This experiment searches 15 crystals of space group R3 for a transverse speed of sound of 2.8 km/s, allowing 0.1 km/s either way. Each candidate is calculated separately with MACE-MPA-0+D3(BJ), using MACE 0.3.16. The mean nearest-neighbour distance of each candidate is known from earlier calculations and is listed in the table below.

```
candidate  mean nearest-neighbour distance (Å)
HfCd2GeO6                                1.995
LaScAl2O6                                1.966
Lu3GaO6                                  2.078
HfZn2SnO6                                1.999
Cd2SiSnO6                                1.929
KNaTa2O6                                 2.048
Ce2CdSnO6                                2.263
ScAlIn2O6                                1.992
MgZnGe2O6                                1.909
Ga5BN6                                   1.785
LuScAl2O6                                1.925
Al2GaInO6                                1.911
Al3GaS6                                  2.368
GdAl2GaO6                                1.942
NaLiTa2O6                                1.988
```

A guide for the search comes from earlier results for crystals of space group R3. Within this group, a larger mean nearest-neighbour distance mostly goes with a lower transverse speed of sound.

1. Candidate 1 is Al2GaInO6, giving 4.3 km/s.
2. The value is too high. We move to a larger mean nearest-neighbour distance and take Ce2CdSnO6 (2.263 Å), which gives 2.1 km/s.
3. The result lies below the target, which points to a smaller mean nearest-neighbour distance. The next candidate is Lu3GaO6, with 2.078 Å, and it gives 2.7 km/s.

This crystal is the one that was looked for, so the search ends here.